For TiSnS4 (P3m1), we ask which pressure gives a minimum direct gap of 0.54 eV, with a tolerance of 0.01 eV, and answer it with PBE+rVV10L runs in VASP 6.6.1. Structural relaxation was done separately, with PBE+D3(BJ). Runs can be performed at 0, 0.5, 1, 1.5 and 2 GPa, but not at any intermediate setting.

We start at 0 GPa, which gives 0.57 eV. A value that is too high at an end setting leaves only one direction open. Moving that way, we try 0.5 GPa next and find 0.54 eV. This matches the target of 0.54 eV within the tolerance, so the search ends.